The search covers 9 crystals that contain nitrogen, with the goal of a minimum direct gap of 2.43 eV within 0.20 eV. One candidate at a time is calculated with LDA, run in CP2K.

Previous calculations supply the mean nearest-neighbour distance of all candidates, as shown in the table below.

```
candidate        mean nearest-neighbour distance (Å)
Ga3AlN4 (P3m1)                                 1.913
Al3BN4 (P-43m)                                 1.721
Ge2N2O (Cmc2_1)                                1.763
Si2N2O (Cmc2_1)                                1.657
GaInN2 (P3m1)                                  1.985
AlIn2N3 (Immm)                                 2.155
AlBN2 (Pmc2_1)                                 1.644
VInN2Cl2 (Cm)                                  2.043
Y2ScGaN4 (C2/m)                                2.232
```

Earlier results for crystals that contain nitrogen show that those with a larger mean nearest-neighbour distance mostly have a smaller minimum direct gap. This trend guides the choice of the next candidate.

For AlIn2N3, the first candidate, the result is 0.95 eV.

To raise the value toward the target, we move to a smaller mean nearest-neighbour distance with GaInN2, whose mean nearest-neighbour distance is 1.985 Å. Its result is 0.39 eV.

The result for GaInN2 moved away from the target, contrary to the rule of thumb, so the mean nearest-neighbour distance is evidently not all that counts. The search continues. Since the last result is too low, Ge2N2O is chosen next for its smaller mean nearest-neighbour distance of 1.763 Å. The calculation gives 3.43 eV.

As the result exceeds the target, we turn to a crystal with a larger mean nearest-neighbour distance, namely Ga3AlN4 (1.913 Å), which yields 2.42 eV.

This is the crystal the search was looking for, so no further candidates need to be checked.